Among 11 crystals of space group P-3m1 that contain nitrogen, we look for an elastic constant C33 of 255.4 GPa, within 10.0 GPa. Calculations with PET-OMat-S in UPET handle one candidate at a time.

The mean nearest-neighbour distance of every candidate is known from previous calculations. Here they are.

<table>
<tr><th>candidate</th><th>mean nearest-neighbour distance (Å)</th></tr>
<tr><td>ZrNbN2</td><td>2.2843</td></tr>
<tr><td>ZrHf2CN2</td><td>2.2946</td></tr>
<tr><td>AlWN2</td><td>2.0688</td></tr>
<tr><td>ZrV2N3</td><td>2.1253</td></tr>
<tr><td>Hf4Cr2CN</td><td>2.4146</td></tr>
<tr><td>ZrWMo2N4</td><td>2.1813</td></tr>
<tr><td>Zr2MoN3</td><td>2.2379</td></tr>
<tr><td>Zr2VCN2</td><td>2.2279</td></tr>
<tr><td>Ti2VCN2</td><td>2.1106</td></tr>
<tr><td>Zr2HfCN2</td><td>2.2744</td></tr>
<tr><td>ZrCrN2</td><td>2.1762</td></tr>
</table>

For crystals of space group P-3m1 that contain nitrogen, the mean nearest-neighbour distance and the elastic constant C33 tend to move in opposite directions. Earlier results show that a larger mean nearest-neighbour distance mostly means a lower elastic constant C33. The search follows that hint.

Starting with ZrNbN2, we get 495.7 GPa.

The result is too high. The next pick is Hf4Cr2CN, with a larger mean nearest-neighbour distance of 2.4146 Å. It returns 259.2 GPa.

This crystal is the one the search was looking for.